**Dependence of the Debye temperature of GaBPN (P3m1) on biaxial strain in the (0001) plane**

The question addressed here is at which biaxial strain in the (0001) plane the Debye temperature of GaBPN (P3m1) reaches 768.8 K, within 2.0 K. It is answered by PBEsol calculations in Quantum ESPRESSO. Only the settings -3, -1.5, 0, +1.5 and +3 % are accessible to the calculations.

The first run, at +1.5 %, gives 738.1 K. The value falls short of the target. Since one run does not indicate the direction of change, a second calculation is made at +3 %. It gives 724.0 K.

Linear estimation from the last two results places the target near -1.8 %. The closest setting available is -1.5 %, where the value is 760.5 K. A linear estimate from the last two runs gives about -2.5 %. Since -3 % is the nearest available setting, it is used next, yielding 769.2 K. The target, 768.8 K, is thus reached within the tolerance after four runs.